Among 9 crystals of space group C2/c, we look for a band gap of 1.3 eV, within 0.1 eV, by computing one candidate at a time with revTPSS in VASP. All calculations use structures that we first relax with PBE.

For every candidate, the mean atomic mass is already known and appears in the table below.

| candidate | mean atomic mass (u) |
|---|---|
| Mg3Ga2N4 | 30 |
| TiGa2O5 | 33 |
| Cs3GaP2 | 88 |
| Mg3Al2N4 | 20 |
| K3GaP2 | 41 |
| Mg3In2N4 | 40 |
| Mg3Sc2N4 | 24 |
| HfTaWC3 | 97 |
| HfTaVC3 | 74 |

The choice of candidates follows a trend seen in earlier results for crystals of space group C2/c. In these, a higher mean atomic mass usually comes with a smaller band gap.

Our first calculation, for Mg3In2N4, gives 0.1 eV. The result lies below the target, which points to Mg3Al2N4 with its lower mean atomic mass of 20 u. It yields 2.7 eV. A linear estimate from the last two results places the target near a mean atomic mass of 31 u. The nearest remaining candidate, Mg3Ga2N4 with 30 u, yields 1.3 eV. This crystal is therefore the one we look for, and the search ends.